### Screening crystals of space group Cm that contain sulfur by volume per atom

Using vdW-DF-C09 in SIESTA, I calculate the volume per atom of one candidate at a time until one of 11 crystals of space group Cm that contain sulfur reaches 24.734 Å³, within 0.300 Å³.

For every candidate I already know the mean atomic mass, as the following table shows.

```
candidate     mean atomic mass (u)
SbAsTe2S                     96.79
Mg2Zn4Te3S3                  65.76
GaSb3Te2SeS3                 86.54
Zr2TeSe2S                    83.34
WMoTe2S2                     99.85
Hg2SeS                      128.05
Mg2SeS                       39.91
Cd2SeS                       83.96
Zn2SeS                       60.45
MgZnCd2S4                    55.34
Ti2FeSeS3                    46.68
```

Among crystals of space group Cm that contain sulfur, a higher mean atomic mass mostly goes with a larger volume per atom, as earlier results show. This tells me which candidate to try. First I calculate MgZnCd2S4, which gives 23.185 Å³. The result lies below the target. Next I take Mg2Zn4Te3S3, with a higher mean atomic mass of 65.76 u, and obtain 24.866 Å³. This is the crystal I was looking for, so the search ends here.